Among 14 films that contain oxygen, we look for an electron affinity of 3.25 eV within 0.10 eV. Candidates are run one after another with PBEsol in GPAW. Prior to these calculations, each structure was relaxed using r2SCAN. For each candidate, the band gap from earlier calculations is as follows.

```
candidate        crystal structure    film  band gap (eV)
ZrHfTi2O8(100)                Imm2  10.1 Å          1.768
Si2N2O(010)                 Cmc2_1   5.5 Å          2.915
ZnWO4(010)                    P2/c  11.4 Å          2.837
Li2GeO3(100)                Cmc2_1   4.8 Å          3.797
CdSeO4(100)                 Pmn2_1  13.1 Å          2.038
Ga2O3(100)                    C2/m   6.0 Å          2.159
KAlMo2O8(10-10)              P-3m1   4.9 Å          0.404
HfSnO4(110)                 I4_1md   9.6 Å          2.311
Ta2O5(010)                    Cmmm  13.0 Å          0.729
ZnO(10-10)                wurtzite   8.5 Å          0.992
GeO2(001)                 P4_12_12   7.2 Å          2.344
TaNO(001)                     C2/m  19.2 Å          1.625
NaMoO3F(010)                P2_1/m   3.7 Å          3.590
CaSO4(001)                    Cmcm  10.5 Å          5.516
```

The choice is guided by earlier results for films that contain oxygen: where the band gap is larger, the electron affinity is mostly smaller.

First up is ZrHfTi2O8(100): 5.35 eV. The value lies above the target. Next is Li2GeO3(100), whose band gap of 3.797 eV is larger, and it gives 2.20 eV. A linear estimate based on the last two results gives a band gap of about 3.121 eV. Of the remaining crystals, Si2N2O(010) is closest at 2.915 eV, and its result is 3.21 eV. This crystal is the one sought, so the search ends after three runs.